**Screening crystals of space group Cmmm for a target formation energy**

Which of 11 crystals of space group Cmmm reaches a formation energy of -0.524 eV/atom, within 0.080 eV/atom? To answer this, the formation energy is computed with PBEsol in SIESTA for one candidate at a time.

Each candidate's mean nearest-neighbour distance has been calculated before, and the table below summarizes these results.

| candidate | mean nearest-neighbour distance (Å) |
|---|---|
| Cr2S3O3 | 1.947 |
| Fe4Co5Pd | 2.408 |
| Li2AgF4 | 1.922 |
| FeNiF4 | 2.002 |
| MnCrN2F2 | 1.889 |
| GeSnSe4 | 2.608 |
| CoNi3Si8 | 2.306 |
| Zn2CdCo6Si3 | 2.378 |
| HfTa2C3 | 2.233 |
| Ta2Nb2CN3 | 2.176 |
| TiV | 2.670 |

For crystals of space group Cmmm, a larger mean nearest-neighbour distance has mostly been found together with a higher formation energy in earlier results. The search uses this to decide which candidate to calculate next. Beginning with Zn2CdCo6Si3, the workflow obtains a formation energy of -0.388 eV/atom. This is too high, so the next candidate should have a smaller mean nearest-neighbour distance. The choice is CoNi3Si8, whose mean nearest-neighbour distance is 2.306 Å, and it gives -0.501 eV/atom. This crystal satisfies the target within the tolerance, which ends the search after two runs.